**Minimum direct gap of In2Ge2O7 (Fd-3m) versus pressure: search for a target value**

Runs with r2SCAN+D3(BJ) in VASP determine at which pressure the minimum direct gap of In2Ge2O7 (Fd-3m) comes to 2.398 eV, within 0.010 eV. Calculations are available only at 0, 2, 4 and 6 GPa.

We start at 0 GPa and obtain 2.160 eV. With the value of the first run too low at the extreme setting, the search can proceed in one direction only. It continues with 4 GPa, giving 2.321 eV.

A straight line through the last two runs reaches the target at about 5.9 GPa. The nearest available setting, 6 GPa, gives 2.397 eV. This is within tolerance of the target, 2.398 eV, and the search ends after three runs.